The question is at which biaxial strain in the (001) plane the band gap of KNbSO2 (P4mm) equals 3.22 eV, to within 0.02 eV. It is answered by HSE06@PBE calculations carried out in GPAW 26.7.0. The crystal structures were relaxed beforehand with PBE. Runs are available only at the following settings: 0, +1.5, +3 and +4.5 %.

Starting at 0 %, the result is 3.10 eV. First run: boundary setting, value too low. Consequently only one direction is open. The next run, with +3 %, returns 3.34 eV. The last two results, joined by a straight line, put the target near +1.5 %. The run is made at +1.5 %, the closest available setting, and gives 3.22 eV. This meets the target within the tolerance, which concludes the search.

Each run described above appears below, ordered by time of execution.

```
strain (%)  band gap (eV)
0                    3.10
3                    3.34
1.5                  3.22
```